This section determines, by calculation with LDA in VASP 6.6.1, the biaxial strain in the (010) plane that gives Li5AgCl6 (C2/m) an in-plane stress of -0.75 GPa to within 0.20 GPa. At settings other than -2, -1, +1 and +2 %, no runs could be done.

A first run is made at +1 %. It gives 0.78 GPa. The current result is too high, and more stretching needs more tensile stress. This fixes the side on which the next setting is chosen. At -1 % the calculation gives -0.82 GPa. With this value the tolerance is met, and the search is complete. By interpolation between the runs, the setting that gives exactly -0.75 GPa is about -0.91 %.